### Searching films with (001) faces that contain oxygen for a given electron affinity

Which of 10 films with (001) faces that contain oxygen has an electron affinity of 1.35 eV, within 0.10 eV? The electron affinity is calculated with HSE06@PBE in GPAW 26.7.0, one candidate at a time. The structures were not relaxed with the method used here but were obtained earlier with r2SCAN.

For each candidate, the table lists the band gap obtained in earlier calculations.

| candidate | crystal structure | film | band gap (eV) |
|---|---|---|---|
| BaWO4(001) | I4_1/a | 6.3 Å | 6.45 |
| BeO(001) | P4_2/mnm | 5.4 Å | 7.01 |
| ZrHfO4(001) | P-42_1m | 12.9 Å | 5.52 |
| SrWO4(001) | I4_1/a | 8.9 Å | 6.24 |
| Ag2CO3(001) | P2_1/m | 9.8 Å | 2.41 |
| MgO(001) | rock salt | 4.2 Å | 4.93 |
| NaSbO2(001) | C2/c | 10.9 Å | 2.65 |
| NaReO4(001) | I4_1/a | 11.5 Å | 5.17 |
| SnO2(001) | Fd-3m | 4.5 Å | 2.83 |
| BiPO4(001) | Cmcm | 7.2 Å | 5.53 |

For films with (001) faces that contain oxygen, earlier results suggest that a larger band gap usually comes with a smaller electron affinity, so the choice follows that trend.

For NaSbO2(001), chosen first, the result is 2.81 eV. Since the value exceeds the target, we turn to a crystal with a larger band gap, MgO(001) (4.93 eV). Its result is 1.60 eV. Joining the last two results by a straight line gives a band gap of about 5.40 eV for the target. Among those left, ZrHfO4(001) is closest, at 5.52 eV, and it gives 1.41 eV. With a result this close to 1.35 eV, this crystal is the one looked for, and the search is complete.